**Biaxial strain in the (0001) plane and the density of Ni3Sn2S2 (R-3m)**

Calculations with LDA in CP2K show at which biaxial strain in the (0001) plane the density of Ni3Sn2S2 (R-3m) comes to 7.457 g/cm³, within 0.010 g/cm³. The available settings are -0.75, 0, +0.75 and +1.5 %. No others can be used.

We start at 0 %. The result is 7.383 g/cm³. A value that is too low calls for a change of setting. Since stretching a crystal usually lowers its density, the change went toward -0.75 %. This gave 7.455 g/cm³. The result lies within the tolerance. No further runs are needed.